Log: screening crystals of space group Cm by effective electron mass

Target: an effective electron mass of 0.21 mₑ, within 0.01 mₑ, among 10 crystals of space group Cm. Calculations are r2SCAN in VASP 6.6.1, one candidate per run. Listing the minimum direct gap of each candidate, taken from calculations done before:

```
candidate      minimum direct gap (eV)
Rb2Au2I5Cl                        0.79
Ba4Y2ScSbSe10                     1.49
Al4GaSb4As                        1.17
Al2GaInO6                         3.17
YScIn4N6                          1.83
Zn2Cd3HgS6                        1.35
ZrHfGe2O8                         4.48
Sn2Pb3Se4S                        0.27
Al3Ga3SbAs5                       0.92
Al4Ga3InN8                        2.57
```

Previous results for crystals of space group Cm link a larger minimum direct gap with a larger effective electron mass in most cases, and I choose the next candidate with that in mind. For YScIn4N6, the first candidate, the result is 0.34 mₑ. Above target. Next candidate: Rb2Au2I5Cl, minimum direct gap 0.79 eV, which is smaller. It gives 0.25 mₑ. The linear estimate from the last two results is a minimum direct gap of about 0.33 eV. The closest remaining candidate is Sn2Pb3Se4S, at 0.27 eV, which gives 0.14 mₑ. The search turns up nothing further. What I have so far, together with the rule behind the search, places the wanted minimum direct gap between 0.27 eV and 0.79 eV. I have no untried candidate in that range. My closest result remains 0.25 mₑ, for Rb2Au2I5Cl.